Find, with PET-MAD-S 1.6 in UPET, the pressure that gives Ga2In4Sb3As3 (Amm2) a lattice parameter b of 5.4677 Å within 0.0030 Å. The available settings are 0, 1.5, 3, 4.5 and 6 GPa, and no others.

The first run, at 0 GPa, gives 5.5190 Å. Value too high. Since pressure usually shortens the lattice parameters, next: 3 GPa, giving 5.4770 Å. Going on in the same direction, the run at 4.5 GPa gives 5.4610 Å. No setting meets the tolerance. 3 GPa and 4.5 GPa are neighbours whose results bracket 5.4677 Å, and the closer one is 4.5 GPa (5.4610 Å). Linear interpolation puts the target near 3.9 GPa.